The task is to find, among 12 crystals that contain calcium, a crystal whose formation energy is -0.6382 eV/atom. A deviation of 0.1000 eV/atom is allowed. The calculations use PBEsol in Quantum ESPRESSO, one crystal after another. Earlier calculations give the mean nearest-neighbour distance of each candidate. They are listed below.

| candidate | mean nearest-neighbour distance (Å) |
|---|---|
| BaCaY2Mg8 (P3m1) | 3.20 |
| Ca2HfVO6 (P4/mmm) | 2.07 |
| CaIr2As2 (I4/mmm) | 2.61 |
| SrCaBi (I4/mmm) | 3.25 |
| Ca3Ag3As2P (P-62c) | 2.75 |
| CaHfTiPbO6 (Pm) | 2.01 |
| Ca2CuO3 (Immm) | 2.03 |
| SrCaHf2O6 (P4mm) | 2.12 |
| CaSnSO2 (P4/mmm) | 2.29 |
| RbCaHfNbO6 (F-43m) | 2.17 |
| NaCaSb (P4/nmm) | 3.08 |
| CaZrAu2S4 (Pc) | 2.39 |

To choose, we look at earlier results for crystals that contain calcium. There, a higher formation energy mostly goes with a larger mean nearest-neighbour distance.

First we calculate BaCaY2Mg8. This gives -0.0654 eV/atom.

Too high. We move to a smaller mean nearest-neighbour distance and choose NaCaSb (3.08 Å). This gives -0.6756 eV/atom.

This is the crystal sought. We found it after two runs.